Tuning the minimum direct gap of MgBr2 (CdI2 type) by biaxial strain in the (0001) plane

The biaxial strain in the (0001) plane at which MgBr2 (CdI2 type) has a minimum direct gap of 4.302 eV (tolerance 0.010 eV) is determined from a series of PBE+D3(BJ) calculations with VASP. Calculations are available only at -1, -0.5, 0, +0.5 and +1 %.

Run 1: −0.5 %, result 4.447 eV. Too high, and with a single point the direction is undetermined. A second run at +0.5 % yields 4.308 eV. The deviation from the target 4.302 eV is within the tolerance, so the search stops here.